### Reaching a chosen mean nearest-neighbour distance in ScAl2Ga3N6 (Cm) by adjusting the share of Ga replaced by In

At which share of Ga replaced by In does ScAl2Ga3N6 (Cm) attain a mean nearest-neighbour distance of 1.925 Å, within 0.004 Å? r2SCAN calculations in VASP 6.6.1 address this. We considered exclusively the values 0, 33.3, 66.7 and 100 %.

Initially, at 33.3 %, the value is 1.945 Å.

The value exceeds the target. Since a single run gives no direction, we try 0 % next, obtaining 1.927 Å.

This value is within the tolerance, and the search stops here after two runs.